We want to find the pressure at which Sc8AlInN10 (R-3m) has a minimum direct gap of 1.151 eV, give or take 0.004 eV. To get there, we run PBE in VASP. Keep in mind that the choices are 0, 3, 6, 9 and 12 GPa. We can't do a run at any other setting.

Our first run is at 6 GPa, and it comes out at 1.129 eV.
We're under the target. To see which way things go, we try 0 GPa, and that gives 1.172 eV.
The linear estimate from the last two runs puts the target at about 2.9 GPa. At 3 GPa, the nearest option, we get 1.149 eV.
So we're within the tolerance, and that ends the search.

Here are all the runs from above, in the order we did them.

```
pressure (GPa)  minimum direct gap (eV)
6                                 1.129
0                                 1.172
3                                 1.149
```